**Search of films that contain niobium for a wanted ionisation energy**

A crystal with an ionisation energy of 7.352 eV, within 0.100 eV, was sought among 13 films that contain niobium. The ionisation energy was calculated for one candidate after another with PBE in CP2K. Before these calculations, the structures were relaxed with PBEsol. From earlier calculations, the following values of band gap are available for the candidates:

| candidate | crystal structure | film | band gap (eV) |
|---|---|---|---|
| NbNO(001) | P2_1/c | 7.6 Å | 1.7 |
| NbAlO4(100) | C2/m | 17.4 Å | 3.2 |
| ScNbO4(100) | Pmn2_1 | 6.8 Å | 2.5 |
| YNbSN2(11-20) | P-6m2 | 7.3 Å | 0.7 |
| NaNbO3(11-20) | R3c | 8.2 Å | 2.8 |
| Li2TaNbO6(010) | Amm2 | 13.1 Å | 3.4 |
| Li2NbBiO6(11-20) | R-3 | 7.8 Å | 1.0 |
| LaNbSi2O8(100) | I-4m2 | 6.9 Å | 2.5 |
| NbCuO3(11-20) | R-3c | 7.7 Å | 0.9 |
| YNbO4(010) | C2/c | 16.4 Å | 3.3 |
| NbSeBr(001) | F-43m | 10.3 Å | 0.2 |
| Cs2NbCuSe4(100) | Fddd | 5.7 Å | 0.2 |
| NbBO4(110) | I4_1/amd | 8.8 Å | 2.7 |

The candidates were chosen with the help of earlier results for films that contain niobium, in which a larger band gap mostly goes together with a higher ionisation energy.

A value of 6.793 eV was obtained for NbNO(001), the first candidate. Too low a result was obtained, and the next candidate, LaNbSi2O8(100), was picked for its larger band gap of 2.5 eV. Its result is 7.293 eV. This agrees with the target of 7.352 eV within the tolerance, and the search was concluded with this crystal. In total, two runs were made.